The biaxial strain in the (001) plane at which the density of MnFeNi2 (Imm2) reaches 8.83 g/cm³, within 0.01 g/cm³, is sought. It is determined by calculations with PBEsol in VASP. Calculations are available only at the settings 0, +0.5, +1 and +1.5 %.

The initial run is carried out at 0 % and gives 8.91 g/cm³. The current value being too high, the next setting is taken on the side indicated by the fact that stretching a crystal usually lowers its density. At +0.5 %, 8.87 g/cm³ is found.

From a straight line through the two latest points, the target is expected at about +1.00 %. A run at +1 %, the nearest possible setting, gives 8.83 g/cm³. The target of 8.83 g/cm³ is thus reached within the tolerance, and the search ends here.